**Which of the point defects in crystals that contain aluminium has the wanted substitution energy?**

To find which of 8 point defects in crystals that contain aluminium has a substitution energy of 0.76 eV within 0.06 eV, we run PBE+D3(BJ) calculations in CP2K, one candidate at a time.

The change in volume per atom of every candidate is already known from earlier calculations. The table below collects these values.

| candidate | crystal structure | defect | change in volume (%) |
|---|---|---|---|
| CaAlF5 | C2/c | Pb-doped, cell of 28 atoms | 5.66 |
| AlCuTe2 | I-42d | Zn-doped, cell of 32 atoms | -0.20 |
| Al4AsP3 | R3m | Ge-doped, cell of 32 atoms | 0.24 |
| Al2Ga2PN3 | P3m1 | S-doped, cell of 32 atoms | 0.12 |
| Al2SbAs | P-4m2 | Ge-doped, cell of 32 atoms | 0.67 |
| Al2GaSb3 | P3m1 | Sn-doped, cell of 24 atoms | 0.18 |
| GaAlAs2 | P-4m2 | In-doped, cell of 32 atoms | 1.40 |
| AlGaInP3 | P3m1 | Cd-doped, cell of 36 atoms | 0.94 |

Among point defects in crystals that contain aluminium, earlier results indicate that the change in volume per atom and the substitution energy tend to rise together. This is used to guide the choice. First up is Ge-doped Al2SbAs, which gives 1.28 eV. Since the result is above the target, the next candidate should have a smaller change in volume per atom. We pick Sn-doped Al2GaSb3 (0.18 %), which gives 0.76 eV. It therefore matches the target of 0.76 eV, and the search is complete.